### Matching a chosen effective electron mass within a set of crystals of space group Cmmm

This search goes through 8 crystals of space group Cmmm looking for an effective electron mass of 0.303 mₑ within 0.010 mₑ. The effective electron mass of each candidate comes from a separate PBE calculation in CP2K 2026.2. The table below lists the band gap of each candidate, taken from earlier calculations.

```
candidate   band gap (eV)
Cd2SnF6               2.2
BaCa2Ti3O9            1.7
CaCdF4                4.4
ZrTeO4                1.3
Sr2I2O                2.5
Sc3InN4               0.8
InPO4                 0.5
TaInO4                2.4
```

For crystals of space group Cmmm, earlier calculations suggest that band gap and effective electron mass tend to rise together. The choice of the next candidate follows this trend.

The first candidate is BaCa2Ti3O9, and its effective electron mass comes out at 0.568 mₑ. The result is above the target. Next is InPO4, whose band gap is smaller at 0.5 eV, and it comes out at 0.203 mₑ. Drawing a straight line through the two latest results, we expect the target near a band gap of 0.8 eV. The closest remaining candidate is Sc3InN4 (0.8 eV), which gives 0.308 mₑ. This is the crystal we were looking for, and the search ends here.